## Biaxial strain in the (111) plane as a control of the in-plane stress in HfPtSi (half-Heusler)

The aim is the biaxial strain in the (111) plane that brings the in-plane stress of HfPtSi (half-Heusler) to -1.073 GPa within 0.300 GPa. The calculations use SevenNet-l3i5 in SevenNet. Calculations are available only at -1.5, -0.75, +0.75 and +1.5 %.

The calculation at -1.5 %, the starting point, gives -2.557 GPa. It is known that more stretching needs more tensile stress. As the result was too low, the search moved to -0.75 % and obtained -1.280 GPa. With this, the search for -1.073 GPa is complete after two runs.